### The Young's modulus of crystals of space group Pmm2 and the search for a target value

The task here is to find, among 16 crystals of space group Pmm2, a crystal whose Young's modulus is 497.4 GPa within 20.0 GPa. Each candidate is calculated in turn with PET-OMAD-S in UPET 0.3.1.

For each candidate, the formation energy is already known from earlier calculations, and we list it below.

| candidate | formation energy (eV/atom) |
|---|---|
| Al2InBSb4 | 0.11 |
| Ta5WN6 | −1.20 |
| TaWMo2N4 | −0.70 |
| Ta5NbN6 | −1.36 |
| TiVGe2 | −0.36 |
| Cd2Hg2Te2SeS | −0.30 |
| TaMoN2 | −0.95 |
| Ti2Al5Mo | −0.33 |
| Ta2NbMoP4 | −0.97 |
| TiWSiGe | −0.27 |
| AlIn3Sb2P2 | −0.13 |
| Cd7Pd | −0.12 |
| AgPtW2 | 0.23 |
| Ti3MoSi2Ge2 | −0.46 |
| Al4SbAs2P | −0.37 |
| Ti2Nb2Si3Ge | −0.48 |

The search is guided by a trend seen in earlier results for crystals of space group Pmm2, namely that those with a higher formation energy mostly have a lower Young's modulus. The search opens with TiWSiGe, which gives 178.2 GPa. To raise the value, the next candidate is Ta5WN6, with a lower formation energy, namely −1.20 eV/atom. Its result is 494.5 GPa. This value lies within the tolerance of the target, so this crystal is the one we were looking for.